# Finding a crystal with a set longitudinal speed of sound among crystals of space group P4/mmm

Among 9 crystals of space group P4/mmm, we look for one with a longitudinal speed of sound of 3.65 km/s, to within 0.10 km/s. Calculations use PBEsol in SIESTA 5.4.2, one candidate per run.

For each candidate, the volume per atom from earlier calculations is listed here.

```
candidate  volume per atom (Å³)
Ca6SiGeO2                 20.41
AuPt                      16.05
TaSF2                     19.04
Pb2TeS                    30.38
Na2BrCl                   24.27
ZrHfN2                    11.67
MgZnSe2                   19.84
ZrMoN2                    10.92
AgInTe2                   26.31
```

For crystals of space group P4/mmm, earlier results show that the longitudinal speed of sound is mostly lower where the volume per atom is larger. We let this guide the search.

The first candidate is TaSF2, with a longitudinal speed of sound of 5.81 km/s.

The last value is too high. A larger volume per atom points to Pb2TeS, at 30.38 Å³, which gives 3.33 km/s.

That's too low, so next is a crystal with a smaller volume per atom: AgInTe2, at 26.31 Å³. It gives 3.64 km/s.

This crystal meets the target, and the search ends after three runs.